My goal was to find, among 15 crystals of three elements, one whose elastic constant C13 comes to 46 GPa within 5 GPa. I ran PET-MAD-S 1.6 calculations in UPET 0.3.1 for one candidate at a time. Earlier calculations give the mean nearest-neighbour distance for each candidate, as follows:

```
candidate  structure  mean nearest-neighbour distance (Å)
ZnHgS2        P4/mmm                               2.6504
AlPd3Pb2        R-3m                               2.7494
RuMoN2          R-3m                               2.1483
Li2MgGa     P6_3/mmc                               2.6812
Rb5ICl4       P4/mmm                               3.3558
TaPtMo2     P4_2/mmc                               2.5641
Zr6CN5         P-3m1                               2.2979
Ta3NbC4       I4/mmm                               2.2228
Zn3CdTe4        P3m1                               2.6659
Ca2MgF6        P-3m1                               2.2044
Na3Li3P2        P3m1                               2.6698
TiAgRu2       P4/mmm                               2.6503
Si3Ge5Pb2      I-4m2                               2.4928
Ba2CaF6        P-3m1                               2.4897
Cd2NF          P-3m1                               2.3782
```

From what we already know about crystals of three elements, a lower elastic constant C13 usually comes with a larger mean nearest-neighbour distance. That guided the next pick.

1. I started with Cd2NF, whose elastic constant C13 came out at 52 GPa.
2. The result exceeded the target, and a candidate with a larger mean nearest-neighbour distance was chosen, Si3Ge5Pb2 at 2.4928 Å. This gave 45 GPa.

That makes this the crystal I was after, matching 46 GPa closely enough.